**The biaxial strain in the (001) plane that gives FeCoNi2 (Pmmm) a chosen volume per atom**

For FeCoNi2 (Pmmm), the volume per atom depends on biaxial strain in the (001) plane. The aim is a value of 11.020 Å³, within 0.020 Å³. The calculations are done with SevenNet-l3i5 in SevenNet 0.13.0. The settings at which a calculation may be performed are restricted to -3, -2, -1 and 0 %.

A first calculation at -2 % gives 10.732 Å³. So far the result was too low. It is known that stretching a crystal usually gives it more volume. That pointed to 0 % as the next setting. The run gave 11.016 Å³. The value is close enough to the target. No further runs are needed.